We want to find the share of B replaced by Al at which BAs (zinc blende) has a Young's modulus of 153 GPa, give or take 9 GPa. The runs use PET-OMat-S in UPET 0.3.1. Keep in mind that calculations can be run only at 0, 25, 50, 75 and 100 %, so the answer has to be one of these settings.

The search begins at 75 %, with a result of 121 GPa.

Since the result is too low and the direction is not yet known, a second run follows at 50 %, giving 148 GPa. This is within the tolerance, so the search ends here.